**The lattice parameter b of Pd4SiGe3 (P2_1/m) as a function of share of Pd replaced by Ni: locating a target value**

The aim here is to find the share of Pd replaced by Ni at which the lattice parameter b of Pd4SiGe3 (P2_1/m) comes to 3.49 Å, within 0.01 Å. Each step is a PET-OMat-S calculation run in UPET. Since calculations could be done at 0, 25, 62.5, 75 and 100 % only, the question must be answered among these values.

Starting at 0 %, we find 3.53 Å.

Too high at the outermost setting: the remaining candidates all lie on one side. Moving to 25 %, we obtain 3.49 Å. We have thus reached 3.49 Å within the tolerance, and the search finishes here.